At which pressure does the mean nearest-neighbour distance of Ti2CS (P6_3/mmc) come to 2.228 Å, within 0.002 Å? Calculations with PET-OMat-S in UPET are used to answer this. Calculations are available only at the following settings: 0, 2.5, 5 and 10 GPa.

A first calculation at 0 GPa gives 2.248 Å. It is known that pressure usually brings the atoms closer together. As the value was too high, the search moved to 2.5 GPa, and the result was 2.238 Å. A straight line through the last two runs reaches the target at about 5.0 GPa. The nearest available setting is 5 GPa, which gives 2.229 Å. This meets the target within the tolerance. In total, three runs were needed.